Value of the share of S replaced by Se for a chosen density in Zn2Cd2HgS5 (Cm)

At which share of S replaced by Se does the density of Zn2Cd2HgS5 (Cm) reach 5.696 g/cm³, within 0.040 g/cm³? PBEsol calculations in SIESTA 5.4.2 answer this. Calculations are available only at the following settings: 0, 20, 60, 80 and 100 %.

The search begins at 100 %, with a result of 5.946 g/cm³.

Because the first setting lay at the limit of the range and the value came out too high, only one side is left to search. The run at 80 % gives 5.831 g/cm³.

A straight line through the last two runs reaches the target at about 57 %. The nearest available setting, 60 %, gives 5.701 g/cm³.

The result meets the target of 5.696 g/cm³ within the tolerance, so no further run is needed. The search took three runs.

The table lists each of these runs in sequence.

| share replaced (%) | density (g/cm³) |
|---|---|
| 100 | 5.946 |
| 80 | 5.831 |
| 60 | 5.701 |